Density as a selection criterion within crystals of space group R3

We searched 12 crystals of space group R3 for one with a density of 4.121 g/cm³, to within 0.200 g/cm³. Candidates were calculated one after the other with PBEsol in VASP. The following table gives the known mean atomic mass of each candidate.

```
candidate    mean atomic mass (u)
MgHfCdGeO6                   48.4
LaLuYAlO6                    52.6
Ag6SbPSe6                    91.0
Ru3MoGe4                     86.2
Co3PtSi4                     60.5
Ti2AlBiO6                    42.8
Lu2YScO6                     58.0
Li2Sb2Te3O3                  68.8
ScAl3O6                      22.2
Co4Sb3AsS4                   67.0
Al3Pd3PtGe                   83.5
YTiAl2O6                     28.7
```

In earlier results for crystals of space group R3, the mean atomic mass and the density mostly rise together, so that a higher mean atomic mass goes with a higher density. We use this to pick candidates.

1. The search begins with Ag6SbPSe6. Its density is 6.538 g/cm³.
2. Too high a value calls for a lower mean atomic mass. The next candidate is Co3PtSi4, at 60.5 u, and it gives 8.764 g/cm³.
3. For Co3PtSi4, the value moved away from the target instead of toward it. Clearly the mean atomic mass is not the only factor, but the search goes on. Since the result is too high, we moved to a lower mean atomic mass and calculated YTiAl2O6 (28.7 u), obtaining 4.662 g/cm³.
4. From the last two results, a straight line suggests a mean atomic mass of about 24.5 u. The nearest candidate still available is ScAl3O6, with 22.2 u, and its result is 3.986 g/cm³.

This crystal therefore meets the requirement, and no further candidates need to be calculated.